Biaxial strain in the (0001) plane required for a target mean nearest-neighbour distance of BaCaF4 (R-3m)

Calculations with PBE in VASP 6.6.1 determine the biaxial strain in the (0001) plane at which the mean nearest-neighbour distance of BaCaF4 (R-3m) comes to 2.4575 Å, within 0.0004 Å. The accessible settings are limited to -1, 0, +1 and +2 %.

A first run at 0 % yields 2.4507 Å. Because stretching a crystal usually moves its atoms apart, a value that is too low calls for a move to +1 %. That setting gives 2.4537 Å. A linear estimate from the last two runs puts the target near +2.3 %. The closest setting available is +2 %, which gives 2.4573 Å. The target 2.4575 Å is met within the tolerance, which ends the search after three runs.

The runs above are tabulated in the order made.

| strain (%) | mean nearest-neighbour distance (Å) |
|---|---|
| 0 | 2.4507 |
| 1 | 2.4537 |
| 2 | 2.4573 |